Ga3Se3N (P-62m): the pressure needed for a target lattice parameter a

The aim is the pressure at which the lattice parameter a of Ga3Se3N (P-62m) comes to 7.433 Å, within 0.040 Å. The runs use PBE+D3(BJ) in VASP 6.6.1. Calculations are available only at 0, 1.5, 3 and 4.5 GPa.

Run one, at 0 GPa: 7.806 Å.
It is known that pressure usually shortens the lattice parameters. The value so far is too high, so the search continues with 1.5 GPa, which yields 7.441 Å.
The value falls within the tolerance, and no further runs are needed.